Mean nearest-neighbour distance of ZrHfC2 (P4/mmm) as a function of strain along [100] under uniaxial stress

For ZrHfC2 (P4/mmm), which strain along [100] under uniaxial stress gives a mean nearest-neighbour distance of 2.2830 Å? Within 0.0020 Å is close enough. Calculations with LDA in VASP will tell. The available settings are -4.5, -3, -1.5 and 0 %. No others can be run.

The first run is at 0 %. It gives 2.3061 Å. The current value is too high. It is known that stretching a crystal usually moves its atoms apart. This points towards −1.5 %, which gives 2.2947 Å. On a straight line through the last two results, the target lies at about −3.0 %. At −3 %, the nearest available setting, we get 2.2834 Å. That lies within the tolerance. The search is complete after three runs.